## Tuning the band gap of BN (P-6m2) by biaxial strain in the (0001) plane

The question is which biaxial strain in the (0001) plane brings the band gap of BN (P-6m2) to 5.028 eV, within 0.007 eV. Each run uses r2SCAN+rVV10 in VASP. The search is limited to runs at -2.4, -1.6, -0.8 and 0 %.

The first run, at 0 %, gives 4.887 eV. The first run used the extreme setting and gave a value that is too low, so only settings on one side remain. The next is -1.6 %, which gives 4.978 eV. A straight line through the last two runs reaches the target at about -2.48 %. The nearest available setting, -2.4 %, gives 5.023 eV. That is close enough to 5.028 eV, within tolerance, so no further run is made.